Among 12 crystals of space group Pna2_1, one with a minimum direct gap of 4.1 eV, within 0.2 eV, was sought. Each candidate was calculated in turn with r2SCAN in VASP 6.6.1. Earlier calculations had already given the mean nearest-neighbour distance for every candidate, as shown in the following table.

```
candidate  mean nearest-neighbour distance (Å)
MgSiN2                                   1.821
InAlN2                                   1.954
ZnSnN2                                   2.051
CdP2                                     2.295
LiAlO2                                   1.813
ZnSiN2                                   1.813
CdTiO3                                   1.993
ScAlN2                                   1.934
LiGaO2                                   1.880
MgZnO2                                   1.964
MgGeSb2                                  2.684
BeSiN2                                   1.743
```

Candidates were chosen using a trend seen in earlier results for crystals of space group Pna2_1, where a larger mean nearest-neighbour distance mostly came with a smaller minimum direct gap.

The first calculation, for MgGeSb2, gave a minimum direct gap of 0.7 eV.

The result was below the target, and the next candidate was chosen with a smaller mean nearest-neighbour distance. This was CdP2 (2.295 Å), which gave 1.9 eV.

Being too low, this pointed to a crystal with a smaller mean nearest-neighbour distance. The choice was CdTiO3, with 1.993 Å, and it gave 2.7 eV.

This was too low, so a crystal with a smaller mean nearest-neighbour distance came next: LiAlO2, with a mean nearest-neighbour distance of 1.813 Å. It gave 6.1 eV.

A straight line through the last two results put the target at a mean nearest-neighbour distance of about 1.919 Å. Of the crystals left, ScAlN2 came nearest (1.934 Å), and it gave 3.4 eV.

From the last two results, a straight line pointed to a mean nearest-neighbour distance of about 1.903 Å. The remaining crystal closest to this was LiGaO2, with 1.880 Å. Its result was 3.9 eV.

With this, the crystal matching 4.1 eV had been found, after six runs.